Using PBEsol in VASP, we seek the strain along a shortest lattice vector under uniaxial stress for which the film height of GeBi2Te4 (single layer) comes to 10.988 Å, allowing a tolerance of 0.006 Å. Runs were possible at -1, 0, +1 and +2 % and at no other settings, which limits the question to these points.

A first calculation at 0 % gives 10.947 Å.

Since the value is too low and one point gives no direction, we try −1 % next, which yields 10.986 Å.

This meets the target of 10.988 Å within the tolerance, and the search stops.